The minimum direct gap of ZrSO (P4/nmm) is calculated at several values of biaxial strain in the (110) plane with r2SCAN in VASP 6.6.1, until it reaches 1.144 eV to within 0.005 eV. Results can only be obtained for -3.6, -2.4, -1.2 and 0 %.

The initial calculation, at 0 %, returns 1.189 eV.

With the first result too high at an end of the range, only one side of the settings was left to try. Setting -1.2 % came next and yielded 1.145 eV. As this is within the tolerance around the target, the search ends.